This page records a search among 10 crystals that contain tantalum for a mean nearest-neighbour distance of 2.5128 Å (tolerance 0.0200 Å). Calculations were done one by one with r2SCAN in the unnamed plane-wave code. For each candidate the mean atomic mass is already known and given here.

| candidate | structure | mean atomic mass (u) |
|---|---|---|
| TiTa2Si2 | P4/mbm | 93.2 |
| TaMoC2 | P-6m2 | 75.2 |
| TaNbVN3 | P-6 | 61.1 |
| Ta2W3 | Fmmm | 182.7 |
| SrLi2Ta2O7 | I4/mmm | 47.9 |
| ZrTa2Nb2N5 | I4/mmm | 70.9 |
| LiTaO3 | P2_1/c | 47.2 |
| Ti2TaSi2 | P4/mbm | 66.6 |
| Ta6Si2Ge | P-62m | 134.9 |
| LiTaCu2Se4 | P-42m | 78.9 |

Earlier results for crystals that contain tantalum show that those with a higher mean atomic mass mostly have a larger mean nearest-neighbour distance. I used this to guide the choice. I started with TaMoC2, which gives 2.2122 Å. Too low. I moved to Ta6Si2Ge, whose mean atomic mass is higher at 134.9 u, and got 2.6287 Å. To bring the value down I chose TiTa2Si2, with a lower mean atomic mass (93.2 u). It gives 2.5040 Å. That is close enough to 2.5128 Å, so the search ends with this crystal.